The question is this. At what share of Pt replaced by Pd does the longitudinal speed of sound of PtAs2 (Pa-3) reach 4.932 km/s, within 0.007 km/s? We answer it with PET-OMAD-S calculations in UPET 0.3.1. We can only run the calculations at 0, 25, 50, 75 and 100 %.

A first calculation at 50 % gives 4.854 km/s.

That is too low. One run cannot show which way to go, so we try a second setting, at 75 %. It gives 4.891 km/s.

Closer, but not there yet. Going further, to 100 %, gives 4.934 km/s.

That lies within the tolerance. The search is complete after three runs.

An interpolation between the runs puts the exact value of 4.932 km/s at roughly 98.8 %.